At what share of S replaced by Te does the shear modulus of PtS (P4_2/mmc) reach 29 GPa within 1 GPa? Runs with PET-OMAD-S in UPET settle this. Calculations are available only at 0, 25, 50 and 75 %, so the answer must be chosen from these settings.

The search begins at 50 % with a value of 19 GPa. With the value below the target and no slope available from one run, a second run is made at 75 %, giving 13 GPa. A straight line through the last two runs reaches the target near 8 %. The nearest available setting, 0 %, gives 29 GPa. With this result inside the tolerance, the search stops.